Which share of Zr replaced by Ta gives ZrC (rock salt) a bulk modulus of 258.2 GPa within 6.0 GPa? Runs with r2SCAN+D3(BJ)-ATM in the unnamed plane-wave code answer this. Calculations can be run at 0, 25, 50, 75 and 100 % and at no other settings.

At 75 % the value is 316.7 GPa.

The value is too high, and the direction is not yet known. A second run at 25 % gives 261.5 GPa.

The search is complete after two runs, as this result lies within tolerance.